## The mean nearest-neighbour distance of ZnBe3Se2S2 (R3m) and the thickness of a film with (11-20) faces that delivers it

At what thickness of a film with (11-20) faces does the mean nearest-neighbour distance of ZnBe3Se2S2 (R3m) reach 2.0952 Å, to within 0.0030 Å? Calculations with PET-OMat-S in UPET answer the question. Only certain settings are open to the calculations here, namely 3.6, 5.4, 7.2 and 9 Å.

The first run, at 7.2 Å, gives 2.1382 Å.

So far the value is too high, and with a single run there is no telling which direction helps. At 5.4 Å, the second run gives 2.1373 Å.

The last step went the right way but not far enough, so the next run is at 3.6 Å, further on. It gives 2.0972 Å.

The result is within the tolerance, so the search finishes after three runs.